Identification of a crystal with a given effective hole mass from among single layers that contain iodine

Using PBEsol in GPAW, the effective hole mass is calculated for one candidate after another, in order to find which of 8 single layers that contain iodine reaches 0.600 mₑ within 0.060 mₑ.

The table below lists the band gap of each candidate, as obtained in earlier calculations.

```
candidate  band gap (eV)
ScTeI              1.234
In2SbI             1.082
SnIBr              2.108
YTeI               1.882
SrIBr              4.426
PbIBr              2.607
Pb3ICl5            2.798
Sn3ICl5            2.200
```

Earlier results for single layers that contain iodine show that those with a larger band gap mostly have a larger effective hole mass. This guides the choice of candidates.

The first candidate is SnIBr, whose effective hole mass comes out as 1.059 mₑ.

The value is too high. Taking ScTeI next, whose band gap is 1.234 eV and thus smaller, gives 0.372 mₑ.

The last two results, joined by a straight line, point to a band gap of about 1.524 eV. The nearest candidate left is YTeI (1.882 eV), which gives 0.506 mₑ.

The search therefore ends without a match. On the evidence of the results so far and the rule that guided the search, the wanted crystal should have a band gap between 1.882 eV and 2.108 eV, yet none of the untried candidates falls within that interval. The closest value obtained was that of YTeI, at 0.506 mₑ.